The aim is to find the biaxial strain in the (001) plane at which GaInO3 (C2/m) has a density of 6.18 g/cm³, to within 0.01 g/cm³. Each trial setting is calculated with PBEsol using VASP 6.6.1. Runs are available at -0.8, 0, +0.8 and +1.6 % and at no other settings.

At 0 %, the starting point, the calculation yields 6.24 g/cm³. The value obtained so far is too high. Since stretching a crystal usually lowers its density, the next run uses +1.6 %, which gives 6.11 g/cm³. Drawing a straight line through the last two points puts the target near +0.74 %. We run the closest available setting, +0.8 %, and obtain 6.17 g/cm³. With this result inside the tolerance, we stop after three runs.